Using PBEsol in the unnamed plane-wave code, we calculate the substitution energy of 11 nitrogen-doped crystals that contain oxygen one after the other until one of them comes within 0.10 eV of 4.99 eV. From earlier calculations, the change in volume per atom of each candidate is already known. The values are listed below.

| candidate | crystal structure | defect | change in volume (%) |
|---|---|---|---|
| Mg6ZnCrO8 | P4/mmm | N-doped, cell of 32 atoms | −0.59 |
| TiSiGeSnO8 | Imm2 | N-doped, cell of 36 atoms | 0.64 |
| Na2SO4 | Fddd | N-doped, cell of 28 atoms | 1.07 |
| Sr2ZrHfO6 | I4/m | N-doped, cell of 40 atoms | 0.49 |
| Ba2TiNbO6 | P4/mmm | N-doped, cell of 30 atoms | 0.56 |
| PaSO | half-Heusler | N-doped, cell of 24 atoms | −1.90 |
| BaTiO3 | Pmm2 | N-doped, +0.8% biaxial strain in the (100) plane, cell of 40 atoms | 0.38 |
| RuWO4 | P-42_1m | N-doped, cell of 24 atoms | 0.05 |
| MgZn3O4 | P3m1 | N-doped, cell of 32 atoms | 0.10 |
| SrRuTeO6 | P312 | N-doped, cell of 27 atoms | 0.73 |
| Nb4O5 | P4_2/nmc | N-doped, cell of 36 atoms | −0.24 |

Among nitrogen-doped crystals that contain oxygen, a larger change in volume per atom mostly goes with a higher substitution energy, according to earlier results. This guided which candidate to try next.

1. The search begins with N-doped RuWO4. Its substitution energy is 1.90 eV.
2. The result is below the target. We therefore pick N-doped Na2SO4, whose change in volume per atom is larger at 1.07 %, and obtain 5.00 eV.

Since this crystal meets the target, we stop here.